One of 11 crystals that contain boron is wanted whose maximum zone-centre phonon frequency without LO shift is 1241.89 cm⁻¹ within 20.00 cm⁻¹. The maximum zone-centre phonon frequency without LO shift comes from r2SCAN runs in the unnamed code, one crystal per run.

Earlier calculations give the following mean nearest-neighbour distances for the candidates.

```
candidate,mean nearest-neighbour distance (Å)
BP (zinc blende),1.964
W2SiB (P-6m2),2.339
WB4 (Immm),1.873
ScBO3 (R-3c),1.528
V2B (CdI2 type),2.098
InBP2 (P3m1),2.135
B4P3N (R3m),1.818
Sc3AlBN5 (Cm),1.869
BSbP2 (P3m1),2.166
NaBF4 (Cmcm),1.548
LiAuB2C2 (P-3m1),1.881
```

Guide for the choice: in earlier results for crystals that contain boron, the maximum zone-centre phonon frequency without LO shift was mostly lower where the mean nearest-neighbour distance was larger. The first candidate is V2B, with a maximum zone-centre phonon frequency without LO shift of 657.43 cm⁻¹. The result is below the target. We move to a smaller mean nearest-neighbour distance and take ScBO3 (1.528 Å), which gives 1235.38 cm⁻¹. That is the crystal sought. Search complete after two runs.